# Which thickness of a film with (0001) faces gives Na3Sb (P6_3/mmc) the wanted mean nearest-neighbour distance

Runs with PBE in Quantum ESPRESSO determine at which thickness of a film with (0001) faces the mean nearest-neighbour distance of Na3Sb (P6_3/mmc) equals 3.0714 Å, within 0.0030 Å. The search is limited to the settings 4.8, 9.5, 14.3 and 19.1 Å.

A first run at 19.1 Å returns 3.1266 Å.

The first run uses a setting at the end of the available range and gives a value that is too high. Only settings on one side remain, so the next run uses 9.5 Å, which gives 3.1080 Å.

Since the last step did not go far enough, the next run lies beyond it, at 4.8 Å, and gives 3.0706 Å.

The result matches the target of 3.0714 Å within the tolerance, and the search stops after three runs.

The table below lists all runs described above in the order in which they were made.

| thickness (Å) | mean nearest-neighbour distance (Å) |
|---|---|
| 19.1 | 3.1266 |
| 9.5 | 3.1080 |
| 4.8 | 3.0706 |